The task is to identify which of 11 crystals that contain tantalum reaches a volume per atom of 11.6 Å³ within 0.2 Å³. Calculations with MACE-MPA-0 in MACE treat one candidate at a time. The candidates and their known mean atomic mass are listed in the table below.

```
candidate  structure  mean atomic mass (u)
Ta2NbW3         Cmm2                167.72
Ta2CN           Pmm2                 96.98
Ta6AlSiC4      P-6m2                 99.07
TaVO4           Cmmm                 49.31
TiTaC            R3m                 80.28
TaPt       CsCl type                188.01
TiTaRu2      Heusler                107.74
Hf2TaC3         C2/m                 95.66
Ta2VCN2         P3m1                 75.48
TaNb            Cmmm                136.93
Sc2TaNbO8       Immm                 40.98
```

Within crystals that contain tantalum, earlier results link a higher mean atomic mass to a larger volume per atom in most cases. The candidates are chosen accordingly.

1. For TiTaC, the first candidate, the calculation gives 13.5 Å³.
2. Too high a value calls for a lower mean atomic mass, so TaVO4 (49.31 u) follows. It gives 11.6 Å³.

The crystal therefore meets the requirement, and no further candidate is examined.